# Picking a crystal from point defects in crystals that contain copper by its defect formation energy

Goal: find which of 10 point defects in crystals that contain copper comes to a defect formation energy of 1.8 eV, within 0.1 eV. I ran PET-OMat-S+D3(BJ) in UPET 0.3.1, one candidate after another.

Earlier calculations already give the maximum shift of a host atom for all candidates. Here they are:

```
candidate     crystal structure                                             defect  max. shift of a host atom (Å)
CuP2                     P2_1/c                  Cu interstitial, cell of 25 atoms                           0.78
GaCuI4                      I-4                       Cu vacancy, cell of 29 atoms                           0.10
Li5CuSO2                 P4/mmm                 S-on-Cu antisite, cell of 36 atoms                           0.14
CuBiSeO                  P4/nmm                       Se vacancy, cell of 31 atoms                           0.35
SrLuCuS3                   Cmcm                       Lu vacancy, cell of 35 atoms                           0.19
GaCuHg2Se4                I-42m                       Se vacancy, cell of 31 atoms                           0.95
CuAgHgSnTe4                 I-4                       Hg vacancy, cell of 31 atoms                           0.35
Cu3BiSe2ClO8               Pmmn         Cu vacancy (site 1 of 2), cell of 29 atoms                           0.66
ScAlCu2O4                  P2/m         Cu vacancy (site 2 of 2), cell of 31 atoms                           0.13
GaInCu2O4                  Pmma  Ga-on-Cu antisite (site 2 of 2), cell of 32 atoms                           0.11
```

The choice follows a trend seen earlier among point defects in crystals that contain copper, where a larger maximum shift of a host atom mostly goes with a higher defect formation energy.

The first candidate is the Cu vacancy in Cu3BiSe2ClO8, and its defect formation energy comes out as 1.5 eV. That is too low, so next is a crystal with a larger maximum shift of a host atom: the Cu interstitial in CuP2, with 0.78 Å. It gives 1.8 eV. This is the crystal I was looking for, so the search ends here.